Searching crystals of space group P6_3/mmc that contain arsenic for a chosen linear thermal expansion coefficient at 300 K

Among 11 crystals of space group P6_3/mmc that contain arsenic, we look for one with a linear thermal expansion coefficient at 300 K of 25.4 ×10⁻⁶/K, within 1.0 ×10⁻⁶/K. We calculate candidates one by one with PBEsol in VASP.

Earlier calculations give the bulk modulus of each candidate:

```
candidate  bulk modulus (GPa)
BaAuAs                  59.74
Nb2AsC                 223.27
BaAgAs                  52.42
Nb2SiAs                164.23
BaLiAs                  39.13
KZnAs                   35.38
Nb2BAs                 205.13
KHgAs                   29.34
K3As                    14.25
Rb3As                   12.06
Li2CuAs                 57.62
```

The choice follows a trend seen in earlier results for crystals of space group P6_3/mmc that contain arsenic. Those with a higher bulk modulus mostly have a smaller linear thermal expansion coefficient at 300 K. First we calculate Nb2AsC, which gives a linear thermal expansion coefficient at 300 K of 5.8 ×10⁻⁶/K. Too low. A lower bulk modulus should help, so we try Li2CuAs (57.62 GPa) and get 17.0 ×10⁻⁶/K. Since the value lies below the target, we move to a lower bulk modulus and take K3As, at 14.25 GPa. It yields 35.2 ×10⁻⁶/K. Linear estimate: a bulk modulus of about 37.60 GPa. Among the remaining crystals, BaLiAs (39.13 GPa) comes nearest, and its result is 14.8 ×10⁻⁶/K. Joining the last two results with a straight line, we expect the target near a bulk modulus of 26.20 GPa. The nearest candidate left is KHgAs, with 29.34 GPa. It yields 25.1 ×10⁻⁶/K. This crystal meets the requirement, and we end the search.